Among 11 crystals of space group R-3m, I looked for one with a minimum direct gap of 5.57 eV (within 0.20 eV), calculating candidates one by one with r2SCAN in VASP. These values refer to structures relaxed beforehand with PBE. Each candidate's mean atomic mass, which was available beforehand, is given below.

```
candidate   mean atomic mass (u)
Y2Sc5N7                     35.8
Sc6AlN7                     28.2
HfSiO4                      45.1
PbSnS2                      97.5
Pb2SeS                     131.4
NaLiSb2F12                  31.3
Mg3ZnSi2O8                  23.0
Pb2TeSe                    155.2
Li4AgCl5                    31.3
LiYF4                       28.6
Hf2Ga2InN5                  68.1
```

Among crystals of space group R-3m, a higher mean atomic mass has generally gone together with a smaller minimum direct gap in earlier results. The selection here is guided accordingly. The first candidate is LiYF4, with a calculated minimum direct gap of 7.59 eV. The value is too high. Moving to a higher mean atomic mass, the next candidate was Hf2Ga2InN5, with 68.1 u, and it gave 1.24 eV. A linear estimate from the last two results points to a mean atomic mass near 41.2 u. The closest remaining candidate is HfSiO4, at 45.1 u, which gives 5.32 eV. Draw a straight line through the last two points. It reaches the target at a mean atomic mass of roughly 43.7 u. Y2Sc5N7, at 35.8 u, is the closest match left. It gives 1.16 eV. The result for Y2Sc5N7 moved away from the target, against the rule of thumb, so the mean atomic mass is evidently not all that counts. Since the result is below the target, I chose a crystal with a lower mean atomic mass, namely NaLiSb2F12 (31.3 u), which gave 5.58 eV. With this result, the crystal sought has been found, after five runs.